Among 8 crystals that contain tin, one with a maximum atomic spin moment of 6.81 μB within 0.20 μB is sought. Candidates are calculated one after the other with PBE+U using VASP 6.6.1.

Previous calculations have established the volume per atom of each candidate. The table below presents these values.

```
candidate    structure  volume per atom (Å³)
YCrSnO5            P-1                 15.42
Cs2Mn3SnF12       R-3m                 19.03
Mn3NiSn2O8        Imma                 12.68
MnNi2Sn3O9        C2/c                 11.89
LiEuSn          P6_3mc                 27.80
NaNiSn3O8           Cm                 13.50
LaGdCu4Sn4        P4mm                 21.46
Gd10CoSn3     P6_3/mmc                 29.55
```

In selecting candidates, use is made of the observation, based on earlier results for crystals that contain tin, that a larger volume per atom is mostly associated with a larger maximum atomic spin moment.

Starting with YCrSnO5, the calculated maximum atomic spin moment is 1.12 μB. This value is too low, so a crystal with a larger volume per atom is considered next: LiEuSn, whose volume per atom is 27.80 Å³. It gives 6.76 μB. As this value is within the tolerance of the target, the search is concluded, and this crystal is the one sought.